**Matching a wanted Debye temperature within crystals of space group P6/mmm**

There are 12 crystals of space group P6/mmm to choose from. We want a Debye temperature of 187.79 K, with a tolerance of 10.00 K. SevenNet computes one candidate at a time with SevenNet-0. The volume per atom of every candidate is known from earlier calculations. It is shown below.

```
candidate  volume per atom (Å³)
TaCo6Ge6                 13.065
MoB2                      8.893
CrB2                      7.668
ThCo2H2                  11.674
YbPd5                    18.238
LaLuRh6B4                13.542
RbSrAu10                 22.591
ThNi2H2                  11.434
FeB2                      7.184
TiB2                      8.591
NbFe6Si6                 11.829
LiGa2                    16.902
```

The choice rests on earlier results for crystals of space group P6/mmm. There, a larger volume per atom mostly comes with a lower Debye temperature.

1. The search begins with MoB2. It gives 390.44 K.
2. The value is too high. We choose LaLuRh6B4, whose volume per atom is larger, at 13.542 Å³. It returns 360.21 K.
3. This is too high. So a crystal with a larger volume per atom comes next. That is LiGa2, with a volume per atom of 16.902 Å³. It gives 184.70 K.

Target reached: LiGa2 gives 184.70 K. In total, three runs were made.